We want to find the thickness of a film with (110) faces at which InAgSe2 (I-42d) has a band gap of 1.42 eV, give or take 0.05 eV. To find it, we run r2SCAN calculations in GPAW. The available settings are limited to 4.3, 6.4, 8.6 and 10.7 Å.

Starting at 10.7 Å, the result is 1.30 eV. The value from the first run, made at one end of the range of settings, is too low. The remaining candidates all lie on one side of it. Taking 6.4 Å next, we get 1.73 eV. The results at 6.4 Å and 10.7 Å enclose the target, so 8.6 Å comes next. It yields 1.42 eV. The result falls within the tolerance, so the search is finished after three runs.